At which pressure does the Fermi velocity of AlCuPtRh (F-43m) reach 4.00 ×10⁵ m/s, within 0.01 ×10⁵ m/s? This is answered with WC calculations in Quantum ESPRESSO 7.5. Relaxation of the structures had been done with PBEsol in advance. Calculations can be carried out only at the following settings: 0, 3, 6 and 9 GPa.

The first run, at 0 GPa, gives 3.96 ×10⁵ m/s. Because the opening run used the extreme setting and fell short of the target, the remaining options all lie on one side of it. Next in line is 6 GPa, with a result of 4.03 ×10⁵ m/s.

Using a straight line through the last two runs, the estimate is about 3.4 GPa. The nearest setting, 3 GPa, yields 4.00 ×10⁵ m/s. That result lies within the tolerance, so the search stops here after three runs.